## Screening crystals that contain phosphorus for a target band gap

The target was a band gap of 2.215 eV, within 0.050 eV. The candidates were 11 crystals that contain phosphorus. I calculated one at a time, with PBE0@PBE in GPAW. The structures were relaxed first, with PBEsol. These calculations used them as they were. For guidance I used the mean atomic mass, which is known for all of them:

```
candidate,mean atomic mass (u)
Sn4P4I3Br (Cm),88
AlIn4As3P2 (C2),77
AlGaIn6P8 (Pm),65
AlInP2 (R3m),51
AlGa3In2P6 (P3m1),54
Al4SbP3 (P-43m),40
OsP2 (Pnnm),84
NaPF6 (Fm-3m),21
Si2P2O (Cmc2_1),27
Al3GaP4 (P-43m),34
Zn2PI (R3m),72
```

Among crystals that contain phosphorus, a higher mean atomic mass mostly goes with a smaller band gap. That guides the choice here. AlIn4As3P2 came first, with a result of 1.797 eV. The result was below the target. So I went to a lower mean atomic mass and chose AlGaIn6P8 (65 u). That gave 2.206 eV. That matches 2.215 eV within the tolerance. This is the one. It took two runs.